## Search among crystals that contain gallium for a given minimum direct gap

Among 10 crystals that contain gallium, one with a minimum direct gap of 1.382 eV, within 0.100 eV, was sought by calculating candidates in sequence with CP2K 2026.2 and rev-vdW-DF2.

Earlier calculations provide the following values of the mean nearest-neighbour distance for the candidates.

| candidate | structure | mean nearest-neighbour distance (Å) |
|---|---|---|
| Ga2Se3 | Pnma | 2.441 |
| Al2GaInN4 | P-42m | 1.958 |
| Ga2InP3 | Imm2 | 2.411 |
| ScAl4GaN6 | Cm | 1.918 |
| GaBP2 | R3m | 2.081 |
| ScGaN2 | P3m1 | 2.008 |
| GaN | zinc blende | 1.972 |
| GaInO3 | R3m | 2.062 |
| Al3GaSb4 | Amm2 | 2.695 |
| Sr2TaGaO6 | Fm-3m | 2.142 |

The choice was guided by earlier results for crystals that contain gallium, in which a larger mean nearest-neighbour distance mostly came with a smaller minimum direct gap. I began with Al2GaInN4, which gave 1.743 eV. The value was too high. GaInO3 has a larger mean nearest-neighbour distance (2.062 Å) and gave 0.539 eV. From the last two results, a linear estimate pointed to a mean nearest-neighbour distance of about 1.989 Å. Among the remaining candidates, GaN was closest, with 1.972 Å, and its result was 1.415 eV. Its value matches the target of 1.382 eV within the tolerance, so this is the crystal I was looking for.